### Screening crystals that contain tellurium by density

The task is to find, among 9 crystals that contain tellurium, one with a density of 7.87 g/cm³ within 0.10 g/cm³. Candidates are calculated one after another using SevenNet-0 in SevenNet. We already know the mean atomic mass of all the candidates. The values are listed below.

<table>
<tr><th>candidate</th><th>structure</th><th>mean atomic mass (u)</th></tr>
<tr><td>K2Al2TeSO2</td><td>Pmm2</td><td>40</td></tr>
<tr><td>Cd5Te2Se2S</td><td>R3m</td><td>101</td></tr>
<tr><td>Li2Zn3Te4</td><td>P-43m</td><td>80</td></tr>
<tr><td>GeSb2Te4</td><td>I-4m2</td><td>118</td></tr>
<tr><td>Ge3Bi2Te3Se3</td><td>C2/m</td><td>114</td></tr>
<tr><td>Sc2GeTe2Se2</td><td>Pmm2</td><td>82</td></tr>
<tr><td>HfTe2</td><td>CdI2 type</td><td>145</td></tr>
<tr><td>Cd2TeSe</td><td>P-6m2</td><td>108</td></tr>
<tr><td>HfTe</td><td>WC type</td><td>153</td></tr>
</table>

Previous work on crystals that contain tellurium shows that a higher mean atomic mass mostly comes with a higher density, which gives us a sensible order in which to try the candidates.

The first candidate is Cd5Te2Se2S, whose density comes out at 5.29 g/cm³. The value lies below the target, and the next choice is therefore HfTe2, with a higher mean atomic mass of 145 u. Its result is 7.88 g/cm³. That is within the tolerance, so the search ends here after two runs.